Using the unnamed code at the HSE06 level, we looked for a crystal among 8 crystals that contain oxygen whose minimum direct gap is 4.954 eV, within 0.200 eV, one calculation at a time. The geometries used here come from an earlier relaxation with PBEsol.

The table lists the known mean atomic mass of every candidate.

\begin{tabular}{lrr}
\hline
candidate & structure & mean atomic mass (u) \\
\hline
BaSrZr2O6 & R3m & 50.3 \\
Sr2ZrSnO6 & Pmm2 & 48.1 \\
Ba2ZrSnO6 & P4/mmm & 58.1 \\
LaCu2BiSe2O2 & P4mm & 83.1 \\
MgCd5O6 & P31m & 56.9 \\
ZnCd5O6 & P31m & 60.3 \\
Ca2ZrSnO6 & Pmm2 & 38.6 \\
ZrSnPb2O6 & Pmm2 & 72.0 \\
\hline
\end{tabular}

The choice is guided by earlier results for crystals that contain oxygen: in these, a higher mean atomic mass usually comes with a smaller minimum direct gap.

1. First up is Sr2ZrSnO6: its minimum direct gap comes out at 5.524 eV.
2. That is too high, so next is a crystal with a higher mean atomic mass: MgCd5O6, at 56.9 u. It gives 1.585 eV.
3. A straight line through the last two results puts the target at a mean atomic mass of about 49.4 u. Of those left, BaSrZr2O6 comes nearest (50.3 u), and it gives 4.875 eV.

That identifies the crystal sought, and no further candidates are needed.